Here the biaxial strain in the (0001) plane is varied until the volume per atom of HfTiNbN3 (P3m1) comes to 10.67 Å³, allowing 0.02 Å³ either way. Each run is an optB88-vdW calculation in CP2K. The set of settings is fixed at -2.4, -1.6, -0.8 and 0 %, and runs outside that set are not possible.

The first run, at 0 %, gives 10.70 Å³.

The value so far is too high. Since stretching a crystal usually gives it more volume, the next setting to try is -0.8 %, which gives 10.61 Å³.

The search ends without a match. Settings -0.8 % and 0 % are neighbours, and their results bracket 10.67 Å³, yet both fall outside the tolerance. Of the two, 0 % comes closest at 10.70 Å³. Interpolating linearly between them puts the target at roughly -0.27 %.